This search covers 10 crystals of four elements. We seek a Debye temperature of 520 K within 10 K. Each candidate is calculated in turn with MACE-MPA-0 in MACE. For each candidate, the known mean atomic mass is given below.

```
candidate           mean atomic mass (u)
MgTi2ZnO6 (Cm)                     28.14
ZrHf2Ge3N8 (P1)                    55.58
CdCuSeS (Pmm2)                     71.75
LiAg3Rh2O6 (C2/m)                  52.70
MgCdHg8Se10 (P3m1)                126.56
Hf2SiGeO8 (Pmmm)                   48.81
KHf2AlO6 (Fm-3m)                   51.91
Fe2Ni4PdPt (Pm)                    81.00
AlGaIn2Sb4 (Amm2)                 101.67
LaRu2BiO6 (R3)                     64.60
```

This trend holds for crystals of four elements in earlier results: a higher mean atomic mass mostly means a lower Debye temperature. It guides the next choice. First, AlGaIn2Sb4: the Debye temperature is 209 K. Below the target, the search moves to a lower mean atomic mass and takes MgTi2ZnO6 (28.14 u). This gives 514 K. This crystal matches the target of 520 K. No further candidates are needed.